For Ni3Ru7 (Amm2), we search for the biaxial strain in the (100) plane that brings the volume per atom to 12.98 Å³, within 0.03 Å³. Each run uses PET-OMat-S in UPET. Only the settings -1.6, -0.8, 0, +0.8 and +1.6 % are available for a run, and the search stays within them.

We start at +0.8 % and obtain 13.12 Å³. So far the value is too high. We know that stretching a crystal usually gives it more volume. This points to 0 % as the next setting, and it yields 12.98 Å³. This lies within the tolerance, so the search stops after two runs.